At which biaxial strain in the (100) plane does the band gap of AlGa6N7 (C2/m) reach 1.694 eV, within 0.007 eV? This question is answered by calculations with HSE06@PBE in GPAW. The geometries entering these calculations come from an earlier relaxation with PBE. Calculations can be carried out only at the following settings: -0.5, 0, +0.5 and +1 %.

At 0 %, the calculation yields 1.817 eV. This lies above the target. A second run at +0.5 % is needed to establish the direction, and it gives 1.754 eV. A straight line through the last two runs reaches the target at about +0.98 %. The nearest available setting is +1 %, which gives 1.690 eV. The result falls within the tolerance, and the search stops after three runs.